The search concerns 9 crystals with the fluorite structure, and the goal is a minimum optical phonon frequency of 263.95 cm⁻¹, within 30.00 cm⁻¹. With PET-OMAD-S in UPET, the candidates are calculated one at a time.

As a guide, the known mean atomic mass of each candidate is collected in the table that follows.

| candidate | mean atomic mass (u) |
|---|---|
| YH2 | 30 |
| HgF2 | 80 |
| CoSi2 | 38 |
| PdSi2 | 54 |
| TiH2 | 17 |
| MgF2 | 21 |
| SrH2 | 30 |
| IrSn2 | 143 |
| PtSn2 | 144 |

Among crystals with the fluorite structure, a higher mean atomic mass has mostly gone together with a lower minimum optical phonon frequency in earlier results, and the search makes use of this. A first calculation, for TiH2, yields a minimum optical phonon frequency of 1183.05 cm⁻¹. Since the value exceeds the target, the search moves to IrSn2, whose mean atomic mass of 143 u is higher. Its result is 144.68 cm⁻¹. Being too low, the value points to a lower mean atomic mass. Accordingly, PdSi2 (54 u) is calculated next, giving 252.90 cm⁻¹. The crystal sought is therefore this one, found within the tolerance of the target after three runs.